PBEsol calculations in VASP 6.6.1 are used to find the strain along [0001] under uniaxial stress at which the mean nearest-neighbour distance of Ga3AlN4 (P3m1) equals 1.919 Å to within 0.001 Å. Runs are available at -1.6, -0.8, 0, +0.8 and +1.6 % and at no other settings.

We begin at 0 % and obtain 1.924 Å.
The value obtained so far is too high. Since stretching a crystal usually moves its atoms apart, the next run uses -0.8 %, which gives 1.921 Å.
The linear estimate from the last two runs is about -1.33 %. The nearest setting we can use is -1.6 %, and it gives 1.919 Å.
This is within the tolerance, so the search is complete.